The question addressed here is at which biaxial strain in the (110) plane the mean nearest-neighbour distance of Au2Pb (cubic Laves) reaches 2.9737 Å, within 0.0030 Å, and calculations with LAMMPS 22 Jul 2025 at the EAM level are used to answer it. In practice this question can only be addressed at 0, +1.2, +2.4 and +3.6 %, since these are the only settings at which runs are possible.

Starting at 0 %, one obtains 2.9800 Å. A value that is too high at the very end of the range leaves only the settings on one side to be tried, and the search accordingly moved to +1.2 %, where the result was 2.9629 Å. The target of 2.9737 Å falls between the results for 0 % and +1.2 %, two neighbouring settings, and since neither is within the tolerance, the search concluded without a match. The closest result is that of 0 %, at 2.9800 Å, while a straight line between the two points meets the target at about +0.4 %.